## The density of states near the Fermi level of films that contain titanium compared with a target value

Sought: a crystal among 10 films that contain titanium whose density of states near the Fermi level is 0.660 states/eV per atom, within 0.030 states/eV per atom. The density of states near the Fermi level is obtained with r2SCAN in the unnamed code, for one candidate at a time. Values of the mean nearest-neighbour distance from earlier calculations are given below for all candidates.

| candidate | crystal structure | film | mean nearest-neighbour distance (Å) |
|---|---|---|---|
| Ti2N(110) | rutile | 6.9 Å | 2.0296 |
| TiTaC2(11-20) | R-3m | 9.3 Å | 2.1205 |
| TiSiGe(001) | C2/c | 10.8 Å | 2.5328 |
| Ti2Ta9(111) | – | 10 Å, Ti at the surface | 2.7027 |
| Ti2Pt6Si3Ge(100) | – | 8 Å, Ti at the surface | 2.4667 |
| Ti2ZnSn(110) | Pmmm | 7.1 Å | 2.7736 |
| TiAl(110) | P4/mmm | 12.0 Å | 2.7878 |
| Ti3MoSi2C6(100) | C2 | 14.5 Å | 1.9103 |
| TiNbAlC(11-20) | P-6m2 | 6.1 Å | 2.2202 |
| TiFe(110) | – | 8 Å, Fe at the surface | 2.4678 |

In the earlier results for films that contain titanium, the density of states near the Fermi level was mostly higher for crystals whose mean nearest-neighbour distance is larger. This trend guided the order in which candidates were examined. The calculation for the first candidate, TiTaC2(11-20), yields 0.362 states/eV per atom. With the result too low, Ti2Pt6Si3Ge(100) is taken next, as its mean nearest-neighbour distance of 2.4667 Å is larger. It gives 0.466 states/eV per atom. The last value lies below the target. Moving to a larger mean nearest-neighbour distance, Ti2Ta9(111) (2.7027 Å) is calculated, and 1.339 states/eV per atom is obtained. A straight line through the last two results puts the target at a mean nearest-neighbour distance of about 2.5191 Å. Of the remaining candidates, TiSiGe(001) comes closest with 2.5328 Å, and it gives 0.578 states/eV per atom. The search is concluded without a match. From the results obtained and the rule used to guide the search, the wanted crystal is expected to have a mean nearest-neighbour distance between 2.5328 Å and 2.7027 Å, but none of the untried candidates falls within this interval. The closest value found was that of TiSiGe(001), 0.578 states/eV per atom.